**B6PN5 (P-6m2): the pressure needed for a target lattice parameter c**

The aim is the pressure at which the lattice parameter c of B6PN5 (P-6m2) comes to 18.345 Å, within 0.070 Å. The runs use MACE-MPA-0+D3(BJ) in MACE. Calculations are available only at 0, 2, 4 and 8 GPa.

At 0 GPa, the first run yields 19.240 Å.

The value so far is too high. Since pressure usually shortens the lattice parameters, the next run uses 2 GPa, which gives 18.764 Å.

By a linear estimate the target lies at about 3.8 GPa. The run at 4 GPa, the nearest setting, gives 18.392 Å.

The result lies close enough to 18.345 Å, within the tolerance, and the search is complete.